### Biaxial strain in the (001) plane and the volume per atom of ZrHf2TiO8 (Pmm2)

For ZrHf2TiO8 (Pmm2), the biaxial strain in the (001) plane is sought that gives a volume per atom of 20.108 Å³ to within 0.020 Å³. Each setting is evaluated with PBE in VASP. Runs can be carried out at -2, -1, 0, +1 and +2 %, and at no other settings.

A first calculation is made at −2 % and gives 19.872 Å³.

Given that stretching a crystal usually gives it more volume, and that the present value is too low, the setting −1 % follows. Its result is 19.968 Å³.

A straight line through the last two runs reaches the target at about +0.5 %. The nearest available setting is 0 %, which gives 20.057 Å³.

A linear estimate based on the last two results gives about +0.6 %. At +1 %, the nearest available setting, the value is 20.141 Å³.

The target 20.108 Å³ falls between the results for 0 % and +1 %, which are adjacent settings. Both miss the tolerance. Closest: +1 %, at 20.141 Å³. A straight line between the two results crosses the target near +0.6 %.